# Finding a crystal with a given Fermi velocity among crystals of space group P3m1

The question was which of 12 crystals of space group P3m1 had a Fermi velocity of 7.28 ×10⁵ m/s, within 0.20 ×10⁵ m/s. We calculated the Fermi velocity one candidate at a time, with PBEsol in GPAW. Before any of this, the crystal structures had been relaxed with PBE.

This was the mean atomic mass we already knew for each candidate:

\begin{tabular}{lr}
\hline
candidate & mean atomic mass (u) \\
\hline
InAuSn & 143.5 \\
MnNiPI & 67.9 \\
MnGeN2 & 38.9 \\
NiCuMo & 72.7 \\
GeSn2Pb & 129.3 \\
PdPtSbAs & 124.5 \\
WSiC2 & 59.0 \\
In2CO & 64.4 \\
GeSnPb2 & 151.4 \\
MnZnPI & 69.5 \\
TiMoC & 51.9 \\
TaCoW & 141.2 \\
\hline
\end{tabular}

For crystals of space group P3m1, earlier results suggested that when the mean atomic mass was higher, the Fermi velocity was mostly higher too. That steered the choice.

We picked GeSn2Pb to start with, and it came out at 4.08 ×10⁵ m/s. With the result below the target, we chose GeSnPb2, which had a higher mean atomic mass at 151.4 u, and got 7.40 ×10⁵ m/s. So this crystal was the one, and the search ended.